The question here is which of 12 films with (001) faces that contain tungsten has a surface energy of 2.578 J/m², within 0.100 J/m². The surface energy is calculated one candidate at a time with MACE-MPA-0 in MACE.

Earlier calculations provide the mean nearest-neighbour distance for every candidate, as summarised below.

```
candidate       crystal structure    film  mean nearest-neighbour distance (Å)
W2Mo(001)                  I4/mmm   4.7 Å                                2.656
BaWO4(001)                 I4_1/a  12.5 Å                                1.981
VW2(001)                     Fmmm   6.5 Å                                2.693
TiWO4(001)                   P2/c   4.9 Å                                1.884
Ta2WSi6(001)                 C222  13.1 Å                                2.578
TaW2(001)                    Fmmm  20.4 Å                                2.763
W4Mo3(001)                 I4/mmm  11.0 Å                                2.713
W2Mo3(001)                   C2/m   8.1 Å                                2.630
W3Mo2Si10(001)               Fmmm  11.4 Å                                2.550
W3Si4Ge2(001)                C2/m   9.0 Å                                2.543
W3Si5Ge(001)                   C2  19.9 Å                                2.545
Ni4W(001)                    I4/m   3.6 Å                                2.446
```

Among films with (001) faces that contain tungsten, a larger mean nearest-neighbour distance has mostly gone together with a higher surface energy in earlier results. The search uses this as a guide.

Starting with W2Mo(001), we obtain a surface energy of 3.997 J/m². That is above the target, so we choose Ni4W(001), whose mean nearest-neighbour distance of 2.446 Å is smaller. It gives 2.602 J/m². This is the crystal that was looked for, so the search ends here.